**Finding a crystal with a chosen formation energy among crystals that contain tungsten**

Among 10 crystals that contain tungsten, one with a formation energy of -0.2925 eV/atom is wanted, to within 0.0300 eV/atom. The formation energy is obtained for each candidate in turn with PBE, using VASP. The following table lists the mean nearest-neighbour distance of the candidates, drawn from calculations carried out earlier.

| candidate | mean nearest-neighbour distance (Å) |
|---|---|
| HfVW (Imma) | 2.78 |
| W5Mo3 (P2) | 2.75 |
| NbWMoC3 (P-6m2) | 2.21 |
| ZrHfW2Mo2 (Imm2) | 2.84 |
| WS3 (P6/mmm) | 2.35 |
| VWN2 (P6_3/mmc) | 2.11 |
| TaNb2WC4 (R3m) | 2.21 |
| HfWSi2O8 (Pm) | 1.88 |
| W4Si7Ge (Pm) | 2.61 |
| Ni6WMo (P-6m2) | 2.54 |

The choice is guided by earlier results for crystals that contain tungsten: within that group, those with a larger mean nearest-neighbour distance mostly show a higher formation energy. The first calculation, for HfWSi2O8, yields -2.4900 eV/atom. That falls short, so the next candidate is ZrHfW2Mo2, with a larger mean nearest-neighbour distance of 2.84 Å. The calculation gives -0.1545 eV/atom. A linear estimate based on the last two results puts the required mean nearest-neighbour distance at about 2.78 Å. The nearest candidate left is HfVW, with 2.78 Å, and the calculation gives -0.1145 eV/atom. This goes against the rule of thumb: HfVW lies further from the target, showing that mean nearest-neighbour distance is not the whole story. The search goes on. Since the result exceeds the target, W5Mo3 is chosen next for its smaller mean nearest-neighbour distance of 2.75 Å. Its value is -0.0037 eV/atom. With W5Mo3 the result moves the wrong way, so the mean nearest-neighbour distance is only a rough guide. The search continues from here. Since the result exceeds the target, W4Si7Ge is chosen next for its smaller mean nearest-neighbour distance of 2.61 Å. Its value is -0.2730 eV/atom. Being within the tolerance, this crystal satisfies the search, and no further candidates are examined.